The question was at which pressure the lattice parameter a of MgTe (P6_3mc) would be 4.451 Å, with a tolerance of 0.008 Å. It was answered by runs with PBE in VASP. Calculations could be carried out only at 0, 1.5, 3 and 4.5 GPa.

The search began at 0 GPa, where the calculation gave 4.605 Å. It was known that pressure usually shortens the lattice parameters. As the value was too high, 3 GPa was chosen next, and it gave 4.492 Å.

A linear estimate from the last two runs gave about 4.1 GPa, and the calculation was therefore made at 4.5 GPa, the nearest setting, yielding 4.447 Å. This lay within the tolerance, and no further settings were tried.